### Crystals that contain niobium with a prescribed density of states near the Fermi level

Problem: which of 11 crystals that contain niobium has a density of states near the Fermi level of 0.663 states/eV per atom, within 0.020 states/eV per atom? The density of states near the Fermi level is calculated with PBE in GPAW 26.7.0, one candidate at a time.

For each candidate, the mean nearest-neighbour distance is already available from previous calculations:

| candidate | structure | mean nearest-neighbour distance (Å) |
|---|---|---|
| ZrHf2NbN4 | P2/m | 2.25 |
| Nb2WCN2 | P3m1 | 2.20 |
| Nb4VC2N3 | P-6m2 | 2.20 |
| TaNbWC3 | P3m1 | 2.21 |
| TiNbAlC | P-3m1 | 2.33 |
| Nb2Si3C5 | P3m1 | 1.96 |
| NbIn7 | Im-3m | 3.16 |
| NbW | Cmmm | 2.80 |
| NbRe | Cmmm | 2.76 |
| TaNb2P3 | I4/mmm | 2.50 |
| NbGeSnC | Pmm2 | 2.25 |

Within crystals that contain niobium, earlier results show that candidates with a larger mean nearest-neighbour distance mostly have a higher density of states near the Fermi level. The next candidate is chosen accordingly. For Nb2WCN2, the first candidate, the calculated density of states near the Fermi level is 0.190 states/eV per atom. Too low, so a larger mean nearest-neighbour distance is chosen: NbIn7, at 3.16 Å. Result: 0.858 states/eV per atom. A line through the last two points meets the target at a mean nearest-neighbour distance of about 2.88 Å. NbW, with 2.80 Å, lies closest and yields 0.656 states/eV per atom. This crystal meets the target 0.663 states/eV per atom within the tolerance, so it is the one sought. The search ends after three runs.